**Ta2O5 (C2/m): setting the density by changing the strain along [100] under uniaxial stress**

This search looks for the strain along [100] under uniaxial stress at which the density of Ta2O5 (C2/m) comes to 5.928 g/cm³, within 0.020 g/cm³. Each run uses r2SCAN in VASP 6.6.1. Only the values -2.4, -1.2, 0, +1.2 and +2.4 % can be sampled in the calculations.

A first run at 0 % yields 5.995 g/cm³. The value so far is too high. We know that stretching a crystal usually lowers its density. The next run therefore used +1.2 %. It gave 5.922 g/cm³. This value is close enough to the target. The search is complete after two runs.